Locating the biaxial strain in the (110) plane at which GaInAsP (P-4m2) attains a given mean nearest-neighbour distance

Calculations with PBEsol in VASP are used to locate the biaxial strain in the (110) plane at which the mean nearest-neighbour distance of GaInAsP (P-4m2) reaches 2.4378 Å to within 0.0010 Å. Runs are limited to -3.6, -2.4, -1.2 and 0 %, and no intermediate settings are available.

We begin at 0 %, which gives 2.4665 Å. So far the value is too high. It is known that stretching a crystal usually moves its atoms apart. The search therefore moves to -1.2 %, which gives 2.4570 Å.

A linear estimate from the last two results places the target near -3.6 %. We therefore run at -3.6 %, the closest available setting, and obtain 2.4384 Å. With this, the target of 2.4378 Å is met within the tolerance, and the search stops here.